# Protocol: the share of Na replaced by Ag needed for a target mean nearest-neighbour distance of NaLiS (half-Heusler)

The question is at which share of Na replaced by Ag the mean nearest-neighbour distance of NaLiS (half-Heusler) reaches 2.657 Å, within 0.004 Å. I answer it with PBE calculations in GPAW 26.7.0. The protocol allows runs at 0, 25, 50, 75 and 100 % and at no other settings.

I begin with a run at 0 % and obtain 2.689 Å. 25 % is my second choice: the first run sat at one end of the available settings and returned a value that was too high, so the remaining options all lie on one side. The run with 25 % gives 2.655 Å. That meets the target of 2.657 Å within the tolerance, and the search ends after two runs. An interpolation between the runs puts exactly 2.657 Å at roughly 23.5 %.